# Finding the pressure that gives AlB2As3 (P-3m1) a chosen mean nearest-neighbour distance

For AlB2As3 (P-3m1), the mean nearest-neighbour distance depends on the pressure. The search seeks a mean nearest-neighbour distance of 2.073 Å, within 0.001 Å. The calculations use VASP 6.6.1 with PBE+D3(BJ). Runs can be made at 0, 0.5, 1 and 1.5 GPa only.

At 0 GPa, the first result is 2.082 Å. The last result was too high. In general, pressure usually brings the atoms closer together. This led to 0.5 GPa as the next setting, with a result of 2.079 Å. A linear estimate from the last two runs puts the target near 1.50 GPa. The closest setting is 1.5 GPa, which gives 2.073 Å. This is within the tolerance, and the search ended.